This search looked for the thickness of a film with (110) faces that brought the ionisation energy of AlAs (zinc blende) to 6.12 eV, with a tolerance of 0.02 eV, using HSE06@PBE in GPAW. These calculations started from structures that had already been relaxed with r2SCAN. Only the settings 4, 8, 12 and 16.1 Å were available for the runs.

The first run, at 12 Å, gave 5.74 eV. The result was too low. With only one point, the direction was unknown, so 16.1 Å was tried next, and it gave 5.73 eV.

Since the last change went in the wrong direction, the next run was placed at 4 Å instead. It gave 6.11 eV. This met the tolerance, and no further runs were needed. In total, three runs were made.